## Screening crystals that contain tellurium for a set value of band gap

Candidates from a set of 14 crystals that contain tellurium are calculated in turn, with PBE+D3(BJ) in CP2K, until one has a band gap within 0.040 eV of 0.414 eV.

Earlier calculations give the formation energy for every candidate. The values are as follows.

\begin{tabular}{lrr}
\hline
candidate & structure & formation energy (eV/atom) \\
\hline
Te3O4 & Pmmm & -0.403 \\
GaIn3TeSe3 & P3m1 & -0.398 \\
ZnCu2GeTe4 & I-42m & -0.182 \\
Sb4Te3S3 & P2/m & -0.193 \\
GaBiTeSe2 & R3m & -0.360 \\
Cd6Te4SeS & P3 & -0.517 \\
KAlTe2 & I4/mcm & -0.807 \\
Ca2Sb2Te5 & P-3m1 & -0.783 \\
CdHgTeSe & R3m & -0.281 \\
Zn3TeSe2 & P-3m1 & -0.357 \\
Bi2Sb2Te5S & Pm & -0.215 \\
Bi4Sb4Te3Se3S6 & Pm & -0.252 \\
ZnCdTe2 & I-42d & -0.378 \\
GaSbTe2Se & R3m & -0.209 \\
\hline
\end{tabular}

For crystals that contain tellurium, earlier results indicate that the band gap is mostly smaller where the formation energy is higher. This serves as a guide.

The search starts with GaBiTeSe2, which gives 0.000 eV. To raise the value, a candidate with a lower formation energy is taken: Cd6Te4SeS, at -0.517 eV/atom. The result is 0.385 eV. This crystal fulfils the condition. The search ends after two runs.